The goal is to find, among 14 crystals that contain tantalum, one with a Young's modulus of 181 GPa ± 10 GPa. Each candidate is calculated with PET-OMat-S in UPET. Known values of volume per atom from earlier calculations are collected here for all candidates.

```
candidate          volume per atom (Å³)
Ta3Nb3PN5 (C2)                     11.9
TaNb2P3 (Amm2)                     16.1
Ta3Mo2 (I4/mmm)                    17.1
TaMoN2 (P-6)                       11.2
TaNbVN3 (P3)                       11.0
TaMo2CN2 (Cm)                      10.5
TaNbV2N4 (Pmm2)                     9.9
TaNb5As6 (Amm2)                    17.8
Ta2W4C3N3 (Cm)                     10.7
Ta2NbN3 (P-3m1)                    11.0
Ta3Nb4N7 (I4/mmm)                  11.0
TaW5 (Cmmm)                        16.5
TaSiSn (P3_212)                    17.9
HfTaNb2N4 (Pmm2)                   11.0
```

Among crystals that contain tantalum, a larger volume per atom has mostly gone with a lower Young's modulus in earlier results. The search uses this to pick candidates.

For Ta2W4C3N3, the first candidate, the calculated Young's modulus is 588 GPa.

Above the target, so the search turns to a larger volume per atom. TaSiSn, at 17.9 Å³, yields 187 GPa.

The search therefore ends here, with this crystal as the one sought.